# The elastic constant C11 of crystals that contain chlorine and the search for a target value

The aim is to find which of 10 crystals that contain chlorine has an elastic constant C11 of 49.7 GPa, within 1.0 GPa. The elastic constant C11 is calculated for one candidate at a time with optB88-vdW in SIESTA.

Earlier calculations give the following values of volume per atom for the candidates.

| candidate | volume per atom (Å³) |
|---|---|
| KPbCl3 (cubic perovskite) | 36.5 |
| Ca2H2BrCl (P4mm) | 17.9 |
| LiAg3Cl4 (P-43m) | 25.7 |
| FeCl2 (R-3m) | 21.0 |
| RbZnCl3 (P6_3/mmc) | 25.5 |
| CdCl2 (R-3m) | 25.1 |
| CoCl2 (R-3m) | 20.5 |
| HgCl2 (R-3m) | 26.4 |
| MgCl2 (R-3m) | 22.5 |
| KHgCl3 (cubic perovskite) | 30.2 |

Earlier results for crystals that contain chlorine show that those with a larger volume per atom mostly have a lower elastic constant C11. This was used to guide the choice of the next candidate.

The first candidate is CoCl2, and its elastic constant C11 comes out as 67.7 GPa.

Too high, so a crystal with a larger volume per atom is tried: HgCl2, at 26.4 Å³, which gives 49.6 GPa.

This is within the tolerance, and the search ended after two runs with this crystal.